One candidate at a time, calculations with PBEsol in GPAW determine the net spin moment per atom until one of 10 films that contain gold gives 0.780 μB within 0.050 μB. The table below lists the mean nearest-neighbour distance for each candidate, taken from earlier calculations.

```
candidate      crystal structure                     film  mean nearest-neighbour distance (Å)
Mn2Au5(100)                 C2/m                    9.0 Å                                2.728
MnAlAu2(110)             Heusler                    6.7 Å                                2.714
Mn2AuIr(110)              P4/mmm                    4.0 Å                                2.645
NiAu2(110)                     –   9 Å, Ni at the surface                                2.521
TiCu2Au(110)              P4/mmm                    4.5 Å                                2.545
InCoAuBi(010)             Pmn2_1                   21.3 Å                                2.643
MnZn2Au(110)              P4/mmm                    5.9 Å                                2.632
VAu4(110)                   I4/m                    9.0 Å                                2.761
Ni2Au3(111)                    –  12 Å, Ni at the surface                                2.664
MnAu2(001)                I4/mmm                   17.4 Å                                2.746
```

The search relies on a trend from earlier results for films that contain gold: where the mean nearest-neighbour distance is larger, the net spin moment per atom is mostly larger as well.

The first candidate is TiCu2Au(110). Its net spin moment per atom is 0.096 μB. Since the value lies below the target, the search picks MnZn2Au(110), whose mean nearest-neighbour distance of 2.632 Å is larger. It gives 0.804 μB. This crystal meets the target of 0.780 μB, so no further candidate follows.